Problem: at which share of Si replaced by Ge does the lattice parameter a of Si2N2O (Cmc2_1) reach 9.2187 Å, to within 0.0200 Å? This is answered by calculations with PBE in Quantum ESPRESSO 7.5. The available settings are 0, 25, 50, 75 and 100 %. Runs cannot be performed anywhere else.

Starting at 100 %, the calculation gives 9.4363 Å.

The first run, at the outermost setting, gave a value that is too high. With that, the search can only move in one direction. Next comes 75 %, with a result of 9.3224 Å.

A straight line through the two latest results meets the target near 52 %, so the next run is at 50 %: 9.2256 Å.

This falls within the tolerance, which ends the search.

Below is a summary of every run, listed in the order in which it was done.

| share replaced (%) | a (Å) |
|---|---|
| 100 | 9.4363 |
| 75 | 9.3224 |
| 50 | 9.2256 |